### Searching point defects in crystals that contain arsenic for a target change in volume per atom

The aim is to find, among 14 point defects in crystals that contain arsenic, one with a change in volume per atom of -1.36 % (tolerance 0.10 %). Each candidate is calculated in turn with r2SCAN in the unnamed plane-wave code. From earlier calculations, the candidates have the following distances to the site's neighbours:

| candidate | crystal structure | defect | mean distance to neighbours (Å) |
|---|---|---|---|
| Cd2AsP3 | C2 | Ag-doped, cell of 24 atoms | 2.60 |
| Al2In2As3P | Fmm2 | 10% Hg | 2.61 |
| Al5Ga3AsP7 | R3m | Zn-doped, cell of 48 atoms | 2.37 |
| In4As2PN | Cm | S-doped, cell of 32 atoms | 2.69 |
| Al4Ga2Sb5As | P3m1 | Pb-doped, cell of 48 atoms | 2.91 |
| GaInAsP | I2_12_12_1 | 12.5% Cd | 2.59 |
| Ta2AsP | Imm2 | Sn-doped, cell of 36 atoms | 2.70 |
| Ga3As2P | I-4m2 | C-doped, cell of 30 atoms | 2.02 |
| Ga3In3SbAs5 | P3m1 | P-doped, cell of 48 atoms | 2.51 |
| GaAs | wurtzite | Bi-doped, cell of 48 atoms | 2.65 |
| Ti4As3 | I-43d | Mn-doped, cell of 28 atoms | 2.73 |
| Al2Ga2AsPN2 | P2 | Si-doped, cell of 32 atoms | 2.36 |
| Al3Ga4As7 | R3m | Sn-doped, cell of 42 atoms | 2.66 |
| SrCu4As2 | R-3m | 25% S | 2.53 |

For point defects in crystals that contain arsenic, earlier results mostly pair a larger distance to the site's neighbours with a larger change in volume per atom, and this guides the search. We start with SrCu4As2 with 25% S, which gives 1.37 %. Above the target, hence Si-doped Al2Ga2AsPN2 next, whose distance to the site's neighbours of 2.36 Å is smaller. Result: 0.42 %. A straight line through the last two results puts the target at a distance to the site's neighbours of about 2.04 Å. Closest among those left is C-doped Ga3As2P (2.02 Å), which gives -4.03 %. After three runs, the search stops without a find. Going by the results and the search rule, the distance to the site's neighbours should be between 2.02 Å and 2.36 Å, and none of the remaining candidates has a value in that range. The closest was Si-doped Al2Ga2AsPN2, with 0.42 %.